We look for the pressure that brings the density of HfSnO4 (P-4m2) to 9.22 g/cm³, to within 0.03 g/cm³, with PBEsol calculations run in GPAW 26.7.0. Only 0, 3, 6, 9 and 12 GPa are available as settings for the runs.

The run at 3 GPa comes first and returns 9.06 g/cm³. The value so far is too low. Since pressure raises the density, the next setting is 6 GPa, which gives 9.20 g/cm³. The result is close enough to 9.22 g/cm³, and the search ends here.